This search concerns AlN (wurtzite): which biaxial strain in the (0001) plane gives a minimum direct gap of 5.869 eV, within 0.020 eV? Each run is an HSE06@PBE calculation in GPAW 26.7.0. Structural relaxation was done beforehand, with PBEsol. Only the settings -2.25, -1.5, -0.75 and 0 % are available, so the search is limited to these values.

Run one is at 0 %. It gives 5.539 eV.

The value from the first run, made at the extreme setting, is too low. With only one direction left, we take −1.5 % next. The result is 5.871 eV. This meets the target of 5.869 eV within the tolerance. The search is complete.